Candidates among crystals that contain arsenic for a required longitudinal speed of sound

Among 10 crystals that contain arsenic, the one with a longitudinal speed of sound of 4.0 km/s, within 0.1 km/s, was sought. The longitudinal speed of sound was calculated for one candidate at a time with SevenNet-0 in SevenNet 0.13.0. The volume per atom of each candidate, as known from earlier calculations, is listed in the following table.

<table>
<tr><th>candidate</th><th>volume per atom (Å³)</th></tr>
<tr><td>Ga3In3As5P (P1)</td><td>25.965</td></tr>
<tr><td>Ga3InSb2As2 (Pm)</td><td>28.320</td></tr>
<tr><td>Ca3Ag3AsP2 (P-6)</td><td>20.741</td></tr>
<tr><td>Al2SbAs (P-4m2)</td><td>26.549</td></tr>
<tr><td>AlIn2SbAs2 (P3m1)</td><td>29.609</td></tr>
<tr><td>GaAlAs2 (R3m)</td><td>23.642</td></tr>
<tr><td>AsP2N5 (Cm)</td><td>10.347</td></tr>
<tr><td>HfTiAsC (P4/mmm)</td><td>15.500</td></tr>
<tr><td>Al2In4SbAs4P (P1)</td><td>27.866</td></tr>
<tr><td>EuZn2AsP (P3m1)</td><td>21.030</td></tr>
</table>

The selection was guided by earlier results for crystals that contain arsenic, in which a larger volume per atom is mostly accompanied by a lower longitudinal speed of sound.

For Ga3InSb2As2, the first candidate, the calculation gave 3.5 km/s. As the value fell short of the target, Ga3In3As5P, whose volume per atom is smaller at 25.965 Å³, was calculated next and gave 4.0 km/s. With this, the sought crystal was found after two runs in total.